Among 11 gold-doped crystals, which one has a maximum gap near the Fermi level of 3.308 eV, to within 0.080 eV? Each candidate is calculated in turn with HSE06, using the unnamed code.

For each candidate the change in volume per atom is known from earlier work, and the values are shown below.

| candidate | crystal structure | defect | change in volume (%) |
|---|---|---|---|
| Mg2CdSeS2 | Cmc2_1 | Au-doped, cell of 36 atoms | 0.063 |
| Ge3N4 | P6_3/m | Au-doped, cell of 42 atoms | 0.234 |
| PbTiO3 | P4mm | Au-doped, cell of 40 atoms | 1.732 |
| In2O3 | R-3c | Au-doped, cell of 30 atoms | 0.247 |
| MnNiHO3 | Cmc2_1 | Au-doped, cell of 24 atoms | 2.822 |
| Zn3P2 | P4_2/nmc | Au-doped, cell of 40 atoms | 0.324 |
| SiO2 | rutile | Au-doped, cell of 48 atoms | 3.571 |
| ZnCdSi2P4 | I-4 | Au-doped, cell of 40 atoms | -0.767 |
| Si3N4 | P6_3/m | Au-doped, cell of 42 atoms | 1.728 |
| Nb2O5 | C2/c | Au-doped, cell of 42 atoms | -0.801 |
| LiNbO3 | R3c | Au-doped, cell of 40 atoms | 3.235 |

For gold-doped crystals, previous calculations suggest that the change in volume per atom and the maximum gap near the Fermi level tend to rise together. We choose the next candidate on that basis.

1. For Au-doped Zn3P2, the first candidate, the calculated maximum gap near the Fermi level is 0.805 eV.
2. Too low. A larger change in volume per atom should help, so Au-doped SiO2 is next, with a change in volume per atom of 3.571 %. It gives 3.350 eV.

That is within the tolerance, so the search ends here after two runs.